## The Young's modulus of crystals of space group P2/m that contain sulfur: a search for a wanted value

We now ask which of 10 crystals of space group P2/m that contain sulfur has a Young's modulus of 293.4 GPa, within 9.0 GPa. The Young's modulus is calculated with PBEsol in VASP, one candidate at a time.

Before starting, it helps to recall the mean nearest-neighbour distance of the candidates, known from earlier calculations:

| candidate | mean nearest-neighbour distance (Å) |
|---|---|
| ScInAg2S4 | 2.384 |
| ScAg2BiS4 | 2.664 |
| FeRuS4 | 2.237 |
| NiCuSe2S2 | 2.284 |
| Li2HfNiS4 | 2.375 |
| KYSO | 2.544 |
| PtSnS4 | 2.408 |
| ScAg2SbS4 | 2.648 |
| FeSeS | 2.255 |
| ScAg2AsS4 | 2.599 |

The choice is guided by what earlier results show for crystals of space group P2/m that contain sulfur. Within this group, a larger mean nearest-neighbour distance mostly comes with a lower Young's modulus.

1. We start the search with ScInAg2S4 and obtain 29.6 GPa.
2. That lies below the target, so we look for a smaller mean nearest-neighbour distance. The choice is FeRuS4, whose mean nearest-neighbour distance is 2.237 Å, and the result is 298.9 GPa.

So FeRuS4 is the crystal we were looking for, with a value of 298.9 GPa. It took two runs to find it.